Which of 16 crystals that contain rubidium has a volume per atom of 10.8 Å³, within 0.9 Å³? Candidates were calculated one at a time using r2SCAN in VASP.

Known values of the mean atomic mass for the candidates are tabulated below.

| candidate | structure | mean atomic mass (u) |
|---|---|---|
| RbScTi2O6 | I-42m | 32.2 |
| RbLaTiO4 | I4mm | 48.0 |
| Rb2KAsCl6 | Fm-3m | 49.8 |
| RbGaS2 | C2/c | 54.8 |
| RbLiS | P4/nmm | 41.5 |
| RbAlF4 | Pmmn | 31.4 |
| Rb2SnBr4Cl2 | I4/mmm | 75.6 |
| RbNaF2 | P4/mmm | 36.6 |
| Rb2NbSbO6 | Fm-3m | 48.2 |
| CsRbH2 | P4/mmm | 55.1 |
| RbScTa2O6 | I-42m | 58.8 |
| CsRbK2Nb4O12 | I4/mmm | 43.0 |
| Rb2Li2SeS | P4mm | 49.3 |
| RbCu4Te3 | P4/mmm | 90.3 |
| Cs3RbAu4 | Im-3m | 159.0 |
| RbCd2AsSe | I-4m2 | 92.8 |

Among crystals that contain rubidium, earlier data showed mean atomic mass and volume per atom mostly rising together: a higher mean atomic mass usually meant a larger volume per atom. Candidates were picked accordingly.

1. The first candidate was CsRbK2Nb4O12, with a volume per atom of 13.2 Å³.
2. Since the value exceeded the target, RbScTi2O6 was chosen for its lower mean atomic mass of 32.2 u. The result was 11.4 Å³.

This crystal satisfied the criterion, and the search was closed.